For SrGeO3 (cubic perovskite), I searched for the pressure that gives a density of 6.530 g/cm³ within 0.020 g/cm³, using calculations with optB86b-vdW in VASP. My calculations are limited to the settings 0, 5, 10 and 15 GPa.

The first calculation was at 0 GPa, and the result was 6.075 g/cm³. The value so far was too low. Since pressure raises the density, I moved to 10 GPa, which gave 6.390 g/cm³.

A linear estimate from the last two runs put the target at about 14.4 GPa. I could not use that value exactly, so I ran 15 GPa instead and obtained 6.527 g/cm³. The result is within the tolerance, which ended the search after three runs.